# Finding the biaxial strain in the (001) plane that gives Zr3Hf2O10 (I4/mmm) the wanted volume per atom

Goal: a volume per atom of 10.875 Å³ for Zr3Hf2O10 (I4/mmm), within 0.030 Å³, by tuning the biaxial strain in the (001) plane. Calculations: PET-OMAD-S in UPET 0.3.1. For this, I am restricted to runs at -1, 0, +1 and +2 %.

First setting tried: 0 %. Result: 10.714 Å³. The current value is too low, and stretching a crystal usually gives it more volume. That points me to +2 %, which came out at 11.077 Å³.

Drawing a straight line through the last two points puts the target near +0.9 %. At +1 %, the nearest available, the result is 10.892 Å³. Good enough: the result is within tolerance, and I made three runs in total.